**Transverse speed of sound among crystals of space group Pm-3m**

We have 10 crystals of space group Pm-3m. We want one whose transverse speed of sound is 2.31 km/s, give or take 0.10 km/s. Candidates are calculated one by one with r2SCAN in VASP. The table below gives the known mean atomic mass of each candidate.

```
candidate  mean atomic mass (u)
Hf3TaC4                    95.6
EuB6                       31.0
Mg8Si3Ge                   29.3
Ba3PbO                    127.0
Ca3SiN                     32.5
Ba3SnO                    109.3
TiAl3N4                    23.1
Ba3GeO                    100.1
Pt4SeS3                   119.4
Mg8SiGe3                   36.7
```

For crystals of space group Pm-3m, earlier results link mean atomic mass and transverse speed of sound. Where the mean atomic mass is higher, the transverse speed of sound is mostly lower. That steers the search. EuB6 comes first. Its transverse speed of sound is 4.79 km/s. This is above the target. Next comes Hf3TaC4, whose mean atomic mass is higher: 95.6 u. It gives 4.02 km/s. A higher mean atomic mass should bring the value down. So we try Ba3PbO, at 127.0 u. The result is 2.06 km/s. Drawing a straight line through the last two results suggests a mean atomic mass of about 123.0 u. Next is Pt4SeS3, which comes nearest with 119.4 u. It returns 1.82 km/s. So Pt4SeS3 moved us away from the target. The rule of thumb fails here, and the mean atomic mass is not the whole story. The search goes on. A lower mean atomic mass should bring the value up. So we try Ba3SnO, at 109.3 u. The result is 2.24 km/s. This is the crystal we were looking for.